For 11 crystals that contain indium, a volume per atom of 14.438 Å³ is sought, within 0.500 Å³. One candidate at a time is calculated, using PBEsol in VASP. The mean atomic mass is already known for each candidate. It is listed below.

| candidate | mean atomic mass (u) |
|---|---|
| AlIn2P3 (Imm2) | 58.26 |
| Y3AlInN5 (R3m) | 47.86 |
| TaInO4 (Cmmm) | 59.96 |
| Zn2InPO2 (I4/mmm) | 51.43 |
| YScInN3 (P2/m) | 48.45 |
| Cs2AlInBr4Cl2 (I4/mmm) | 79.81 |
| InFeO3 (cubic perovskite) | 43.73 |
| In2O3 (Pbcn) | 55.53 |
| GaInPt (half-Heusler) | 126.54 |
| YSc4In2N7 (R3m) | 42.60 |
| Ta4InTe4Se4 (F-43m) | 128.07 |

Earlier results are available for crystals that contain indium. They show that those with a higher mean atomic mass mostly have a larger volume per atom, and the candidates are chosen accordingly.

First, YSc4In2N7 is calculated. The result is 12.020 Å³. The result is too low. A higher mean atomic mass is therefore sought. Zn2InPO2 is chosen (51.43 u), and it gives 14.657 Å³. The target of 14.438 Å³ is met by this crystal. The search stops here.